I searched for the biaxial strain in the (0001) plane that gives CdPbTeSe (R3m) a volume per atom of 28.06 Å³, accepting a deviation of 0.03 Å³. All runs used PBEsol with GPAW. The available settings are limited to 0, +1, +2 and +3 %, so the answer has to be taken from among these.

At 0 %, the calculation gives 27.42 Å³. At this point the result is too low. It is known that stretching a crystal usually gives it more volume, so the search moves to +1 %. This gives 27.65 Å³.

Linearly, the target would be reached at about +2.8 %. The nearest setting available is +3 %, and it yields 28.07 Å³. With the result inside the tolerance, the search stops at this point.

For completeness, the runs are listed here in the order in which they were done.

```
strain (%)  volume per atom (Å³)
0                          27.42
1                          27.65
3                          28.07
```